**Screening crystals of space group P3m1 for a given maximum zone-centre phonon frequency without LO shift**

The aim is to find, among 10 crystals of space group P3m1, one with a maximum zone-centre phonon frequency without LO shift of 651.8 cm⁻¹, within 20.0 cm⁻¹. Candidates are calculated one after the other with PET-OMAD-S in UPET.

Earlier calculations give the volume per atom of each candidate:

| candidate | volume per atom (Å³) |
|---|---|
| Al3Ga3Sb5As | 27.864 |
| Al2SbP | 24.454 |
| HfNb2CN2 | 11.010 |
| Nb6WAs5C2 | 15.102 |
| LuYGaN3 | 12.131 |
| In6SbAs4P | 28.758 |
| InB2N3 | 8.698 |
| Ga2InBiSb2 | 31.570 |
| MgZnBeTe3 | 27.642 |
| Si3GeC4 | 10.728 |

Previous results on crystals of space group P3m1 indicate that the maximum zone-centre phonon frequency without LO shift is mostly lower when the volume per atom is larger. This trend directs the search.

For MgZnBeTe3, the first candidate, the maximum zone-centre phonon frequency without LO shift is 466.1 cm⁻¹. The value is too low. The candidate Al2SbP has a smaller volume per atom, 24.454 Å³, and its result is 398.9 cm⁻¹. Al2SbP moved the value away from the target. The volume per atom is therefore not the only factor, and the search continues. Since the value is below the target, the search moves to a smaller volume per atom. Nb6WAs5C2, at 15.102 Å³, yields 544.0 cm⁻¹. Below target, so the next candidate is HfNb2CN2, with a smaller volume per atom of 11.010 Å³. It gives 638.5 cm⁻¹. This matches 651.8 cm⁻¹ within the tolerance. The search ends here.